This part of the report searches 10 crystals of space group P3m1 that contain sulfur for one with an elastic constant C13 of 25.34 GPa, within 2.00 GPa, and the elastic constant C13 of each candidate is calculated in turn with LDA in SIESTA 5.4.2. The table below gives the formation energy for each candidate, taken from earlier calculations.

```
candidate  formation energy (eV/atom)
MgCdHgS3                       −0.871
HfSnSe3S                       −0.923
AlSiPS                         −0.573
Hf2SeS3                        −1.708
CdHgSeS                        −0.442
Hg3SeS2                        −0.307
GeSnSe2S2                      −0.374
MgPbS2                         −0.908
Zr2SeS3                        −1.713
ZrSeS                          −1.615
```

Since earlier results for crystals of space group P3m1 that contain sulfur show that a higher formation energy generally comes with a higher elastic constant C13, this was used as a guide in the search.

Starting with CdHgSeS, the elastic constant C13 comes out as 50.88 GPa. The result is too high, which points to a lower formation energy. The next candidate is therefore HfSnSe3S, with a formation energy of −0.923 eV/atom, and it gives 19.17 GPa. A straight line through the last two results puts the target at a formation energy of about −0.829 eV/atom. Of the remaining candidates, MgCdHgS3 comes closest with −0.871 eV/atom, and it gives 48.76 GPa. Because the last result is too high, MgPbS2 was taken next, as its formation energy of −0.908 eV/atom is lower, and the calculation gives 36.13 GPa. Because none of the untried candidates has a formation energy between −0.923 eV/atom and −0.908 eV/atom, which is where the results and the search rule place the wanted crystal, we stopped after four runs. The closest value belonged to HfSnSe3S, namely 19.17 GPa.